The question is this. At what strain along [11-20] under uniaxial stress does the minimum optical phonon frequency of CdO (wurtzite) reach 67.55 cm⁻¹, within 0.70 cm⁻¹? We answer it with AM05 calculations in SIESTA. The available settings are -2, -1, 0, +1 and +2 %. No others can be run.

The first run is at 0 %. It gives 57.46 cm⁻¹. That is too low. A second point is needed to see the trend. At +1 % the value is 65.22 cm⁻¹. Closer, but not there yet. Going further, to +2 %, gives 67.08 cm⁻¹. The target is met, so the search finishes.